The volume per atom of AlBN2 (R3m) as a function of strain along [0001] under uniaxial stress

At which strain along [0001] under uniaxial stress does the volume per atom of AlBN2 (R3m) come to 8.205 Å³, within 0.005 Å³? I answered this with PET-OMAD-S calculations in UPET 0.3.1. The available settings are -1, -0.5, 0, +0.5 and +1 %. No runs are possible between or beyond these values.

At −0.5 %, the first run gave 8.176 Å³. The value so far is too low. Since stretching a crystal usually gives it more volume, I moved to +0.5 %, which gave 8.230 Å³. The last two runs put the target at about +0.04 % on a straight line. At 0 %, the nearest available setting, I got 8.203 Å³. This run meets the target. The answer is 0 %, with 8.203 Å³, found in three runs.